Finding the share of P replaced by As that gives Mg2PBr (P-6m2) the volume per atom we want

Here we're looking for the share of P replaced by As that gives Mg2PBr (P-6m2) a volume per atom of 26.539 Å³, within 0.070 Å³. The calculations are done with AM05 in SIESTA. Keep in mind that the choices are 0, 33.3, 66.7 and 100 %. We can't do a run at any other setting.

Starting at 0 %, we get 25.017 Å³. Here the first run already used the outermost setting and landed too low. With only one side left to try, we take 66.7 %, and the result is 25.997 Å³. The last step helped but fell short. Going on to 100 %, we get 26.494 Å³. This is close enough to 26.539 Å³, within the tolerance, so the search is done after three runs.